Search for a prescribed maximum zone-centre phonon frequency without LO shift among crystals of space group R3m

Among 13 crystals of space group R3m, we seek one with a maximum zone-centre phonon frequency without LO shift of 312.88 cm⁻¹ ± 10.00 cm⁻¹, computing candidates in turn with PET-MAD-S 1.6 using UPET.

The bulk modulus of each candidate is known from earlier calculations, as listed below.

| candidate | bulk modulus (GPa) |
|---|---|
| In5As2P2N | 67.4 |
| HfSiC2 | 157.9 |
| Si6GeSn3 | 66.6 |
| Al5AsP4 | 77.2 |
| ZrHf2PC | 131.1 |
| VAlGe2 | 65.4 |
| In7Sb2As4P | 52.4 |
| Ge4Sn7C3 | 66.8 |
| Si12Ge3Sn | 79.6 |
| Ti2Pt2SiGe | 168.3 |
| Ga4SbAs4N | 66.6 |
| HfNb2V2N5 | 253.9 |
| TiWSiC | 201.7 |

For crystals of space group R3m, earlier results link a higher bulk modulus mostly to a higher maximum zone-centre phonon frequency without LO shift. This guides the selection.

The first candidate, HfSiC2, gives 807.58 cm⁻¹. Too high. A lower bulk modulus is needed, so In7Sb2As4P (bulk modulus 52.4 GPa) is calculated, giving 308.83 cm⁻¹. This crystal fulfils the requirement, and the search is complete after two runs.